## Which pressure gives BaS (rock salt) the mean nearest-neighbour distance I wanted

I searched for the pressure at which the mean nearest-neighbour distance of BaS (rock salt) comes to 3.161 Å, with a tolerance of 0.002 Å, running PBEsol in Quantum ESPRESSO 7.5. For this I'm restricted to runs at 0, 0.5, 1 and 1.5 GPa.

I started at 0 GPa and got 3.171 Å.

The current value is too high. I went to 0.5 GPa because pressure usually brings the atoms closer together, and that run returned 3.160 Å.

Since this is within the tolerance, I ended the search here.

An interpolation between the runs puts the exact value of 3.161 Å at about 0.455 GPa.